At which strain along [111] under uniaxial stress does the density of TaAg3 (Cu3Au type) reach 12.094 g/cm³, within 0.010 g/cm³? Calculations with AM05 in SIESTA answer this. Only the values -3, -1.5, 0, +1.5 and +3 % can be sampled in the calculations.

The starting point is +1.5 %. It gives 12.185 g/cm³.

The value so far is too high. We know that stretching a crystal usually lowers its density. The next run therefore used +3 %. It gave 12.096 g/cm³. This is within the tolerance of the target. The search ends here.